## Finding the uniaxial strain along z that gives Ta (bcc) the wanted volume per atom

Problem: at which uniaxial strain along z does the volume per atom of Ta (bcc) reach 17.74 Å³, to within 0.04 Å³? We answer this with PBE calculations in the unnamed plane-wave code. Keep in mind that calculations are available only at -3, -2.5, -2, -1.5, -1, -0.5, 0, +1.5, +2, +2.5 and +3 %, so the answer has to be one of these settings.

The first run, at -0.5 %, gives 18.21 Å³. So far the result is too high. Recall that stretching a crystal usually gives it more volume. Following that, we try -2 % next and obtain 17.94 Å³. A straight line through the last two runs reaches the target at about -3.11 %. The nearest available setting is -3 %, which gives 17.76 Å³. This is within the tolerance, so the search stops here.